Calculations with GFN1-xTB, carried out in tblite, were used to determine the pressure at which the volume per atom of Al3As2P (Imm2) equals 20.72 Å³ within 0.08 Å³. Calculations are available only at the following settings: 0, 1.5, 3 and 6 GPa.

The first run, at 1.5 GPa, gives 21.06 Å³. As pressure lowers the volume per atom, and the value obtained so far was too high, the search continued with 6 GPa. The result was 20.00 Å³. A straight line through the last two runs reaches the target at about 2.9 GPa. The nearest available setting is 3 GPa, which gives 20.67 Å³. This is within the tolerance, and the search ends here.